The question is which of 9 crystals with the fluorite structure has a formation energy of -1.535 eV/atom, within 0.100 eV/atom. The formation energy is calculated one candidate at a time with PBEsol in ABINIT 10.8.3.

For each candidate, the mean nearest-neighbour distance is already available from earlier calculations. These values are collected in the following table.

```json
[
  {"candidate": "CaSi2", "mean nearest-neighbour distance (Å)": 2.815},
  {"candidate": "HfSi2", "mean nearest-neighbour distance (Å)": 2.680},
  {"candidate": "PdSn2", "mean nearest-neighbour distance (Å)": 2.793},
  {"candidate": "TcO2", "mean nearest-neighbour distance (Å)": 2.079},
  {"candidate": "ZnIn2", "mean nearest-neighbour distance (Å)": 2.817},
  {"candidate": "SnO2", "mean nearest-neighbour distance (Å)": 2.199},
  {"candidate": "MoSi2", "mean nearest-neighbour distance (Å)": 2.513},
  {"candidate": "HfO2", "mean nearest-neighbour distance (Å)": 2.175},
  {"candidate": "TiO2", "mean nearest-neighbour distance (Å)": 2.067}
]
```

The choice of candidates follows a trend seen in earlier results for crystals with the fluorite structure. In these, a larger mean nearest-neighbour distance usually comes with a higher formation energy.

The search begins with HfSi2, which gives a formation energy of 0.205 eV/atom. Too high, so we move to a smaller mean nearest-neighbour distance. The candidate is SnO2, at 2.199 Å. The calculation yields -1.487 eV/atom. The tolerance is met by this crystal. The search took two runs in total.